### Locating a crystal with a set ionisation energy among sheets that contain hafnium

This report covers a search among 10 sheets that contain hafnium for an ionisation energy of 6.14 eV within 0.03 eV. Each candidate is calculated separately with PBEsol in VASP 6.6.1.

For each candidate, the mean nearest-neighbour distance from earlier calculations is as follows.

```
candidate    mean nearest-neighbour distance (Å)
Hf4SeS7                                    2.533
ZrHfSn2S8                                  2.538
Hf2SnSe6                                   2.637
Hf2SnO6                                    2.079
Hf3SnS8                                    2.537
ZrHfSnSe5S                                 2.608
Hf2SnS6                                    2.508
Zr2Hf2Se5S3                                2.579
HfS2                                       2.527
HfPtSe4                                    2.554
```

For sheets that contain hafnium, earlier results link a larger mean nearest-neighbour distance to a mostly lower ionisation energy. The next candidate is chosen on that basis.

1. The search begins with HfS2, for which the result is 6.29 eV.
2. Too high. Moving to a larger mean nearest-neighbour distance, HfPtSe4 (2.554 Å) is calculated and yields 5.07 eV.
3. Since the result is below target, Hf4SeS7 is chosen for its smaller mean nearest-neighbour distance of 2.533 Å. It gives 6.14 eV.

The search ends here with this crystal. Total: three runs.